Calculations with GFN1-xTB, run in tblite, are used here to find the pressure that brings the density of Si4SnC5 (P3m1) to 4.19 g/cm³ within 0.01 g/cm³. Not every setting is open to calculation. Runs can be carried out at 0, 1.5, 3 and 6 GPa only.

To begin with, a calculation at 0 GPa yields 4.15 g/cm³.
The result so far is too low, and physics points the way: pressure raises the density. Moving accordingly to 3 GPa gives 4.21 g/cm³.
Going by a straight line through the last two runs, the target should be near 2.0 GPa. The nearest setting, 1.5 GPa, produces 4.18 g/cm³.
With that, the target of 4.19 g/cm³ is met within the tolerance after three runs.